**Screening crystals of space group R-3m by their density**

Calculations with PBE+D3(BJ) in the unnamed plane-wave code are used to identify which of 9 crystals of space group R-3m reaches a density of 11.221 g/cm³, within 0.100 g/cm³, by taking the candidates one at a time. Each candidate's mean atomic mass, known beforehand, appears in the table that follows.

```
candidate  mean atomic mass (u)
AlAuI4                   121.93
ZnGa2S4                   47.58
Ta2Mo2O11                 48.65
V2Mo2O11                  31.32
InAuBr4                  105.23
In4Te3                   120.30
Pt3Te4                   156.52
InP                       72.90
Nb2Mo2O11                 36.91
```

In earlier results for crystals of space group R-3m, a higher mean atomic mass has mostly been accompanied by a higher density. We use this trend to decide which of the candidates to examine.

We start with In4Te3, for which the calculation gives 6.671 g/cm³.

Since the value lies below the target, we turn to a crystal with a higher mean atomic mass, namely Pt3Te4 with 156.52 u, and obtain 11.279 g/cm³.

This is within the tolerance around the target of 11.221 g/cm³, so the crystal sought has been found.